**Which of the crystals that contain tin has the wanted minimum direct gap**

Which of these 11 crystals that contain tin reaches a minimum direct gap of 2.289 eV within 0.100 eV? Running them in turn with PBEsol in FLEUR. Crystal structures: relaxed with LDA first. The values here were calculated on those. Each candidate's mean atomic mass is already available. Here it is.

```
candidate	mean atomic mass (u)
Si3Ge4Sn (P-43m)	61.7
Mg2ZrSnO6 (P4/mmm)	35.5
SnC (zinc blende)	65.4
GeSnTe2 (Cm)	111.6
SnSiO4 (I4_1md)	35.1
SnSiO3 (Amm2)	39.0
GeSnO3 (Amm2)	47.9
SnO2 (P4_2/mnm)	50.2
Sr2ZrSnO6 (P4/mmm)	48.1
Ca2ZrSnO6 (P4/mmm)	38.6
SnClF (P6_3/mmc)	57.7
```

For crystals that contain tin, a higher mean atomic mass mostly goes with a smaller minimum direct gap. That is from earlier results. We use it to pick the next candidate.

Ca2ZrSnO6 first. Result: 3.791 eV. Too high. Next comes Si3Ge4Sn, whose mean atomic mass is higher at 61.7 u. Its result is 0.252 eV. Linear estimate: mean atomic mass near 48.4 u. Nearest remaining candidate is Sr2ZrSnO6, at 48.1 u. Got 4.008 eV. From the last two results, a straight line points to a mean atomic mass of about 54.3 u. Ran SnClF (57.7 u): 2.307 eV. That matches the target of 2.289 eV. This is the crystal we looked for.